**Crystals that contain germanium: selection by band gap**

For 11 crystals that contain germanium, the question is which one reaches a band gap of 5.999 eV within 0.200 eV. One candidate after another is calculated with G0W0@PBE, using VASP. Structural relaxation preceded the calculations and was carried out with PBE. Listed below is the mean atomic mass of each candidate, known before the search.

```
candidate      structure  mean atomic mass (u)
Mg2TiGeO6             R3                  26.5
SiGeSn2O8           Cmm2                  38.8
HfGeO4             I-4m2                  52.5
GeO2            P4_12_12                  34.9
Mg2Ge       antifluorite                  40.4
SiGeN2O               Cc                  28.9
SiGeO4             I-4m2                  27.5
SiGe3O8             Immm                  31.2
GeCO4              F-43m                  24.8
Hf2Ni2SiGe         P-4m2                  95.8
Mg2GeSnO6             R3                  33.6
```

Among crystals that contain germanium, a higher mean atomic mass has mostly gone with a smaller band gap in earlier results. The choice of candidate follows this.

First in line is SiGeN2O. Its calculated band gap is 5.755 eV. This is too low, so a crystal with a lower mean atomic mass comes next: Mg2TiGeO6, whose mean atomic mass is 26.5 u. It gives 5.300 eV. Contrary to the rule of thumb, Mg2TiGeO6 gives a value further from the target, which shows that the mean atomic mass is not the only factor. Further candidates are calculated. Because the last result is too low, GeCO4 is chosen next for its lower mean atomic mass, 24.8 u. It yields 5.943 eV. Since its value falls within the tolerance, this crystal is the one sought.